Here the volume per atom of ZnCdSi2O6 (R3) should come out at 9.83 Å³, within 0.01 Å³. The unknown is the strain along [1-100] under uniaxial stress. We search for it with PBEsol runs in the unnamed code. Runs are only possible at -3, -1.5, 0, +1.5 and +3 %.

We start at -1.5 %. The result is 9.71 Å³.

So far the value is too low. Since stretching a crystal usually gives it more volume, the search moves to +1.5 %. The result is 9.83 Å³.

The result falls within the tolerance. No further runs are needed.